The aim is to find the volume per atom at which the pressure of P (diamond) reaches -3.7 GPa, to within 0.6 GPa. This is determined from calculations with LDA in VASP. Calculations are available only at 16.758, 17.519, 19.043, 19.154, 19.804, 20.566 and 21.328 Å³.

The first run, at 16.758 Å³, gives 8.6 GPa.

At this stage the result is too high. It is known that a smaller volume means a higher pressure, so the search moved to 19.154 Å³, which gave -0.1 GPa.

A linear estimate from the last two runs puts the target at roughly 20.15 Å³. The closest setting available is 19.804 Å³, and it gives -1.7 GPa.

On a linear estimate from the two latest runs, the target lies near 20.62 Å³. The nearest setting is 20.566 Å³, giving -3.4 GPa.

That is close enough to the target of -3.7 GPa, and the search stops after four runs.